# Finding the shear strain between [100] and [001] that gives Al5Ni3CuRu (P4mm) a chosen mean nearest-neighbour distance

At which shear strain between [100] and [001] does the mean nearest-neighbour distance of Al5Ni3CuRu (P4mm) reach 2.5003 Å, within 0.0010 Å? We answer this with r2SCAN calculations in VASP. The setting must come from the list 0, +1.2, +2.4 and +3.6 %, as these are the only values at which a run is possible.

The search opens with a run at 0 %. It yields 2.5091 Å. With the first run at the outermost setting and its value too high, all remaining settings lie on a single side. The calculation therefore continues with +1.2 %, which yields 2.4998 Å.

With this value inside the tolerance, the search stops. It takes two runs in all. To reach exactly 2.5003 Å, interpolation between the runs suggests about +1.14 %.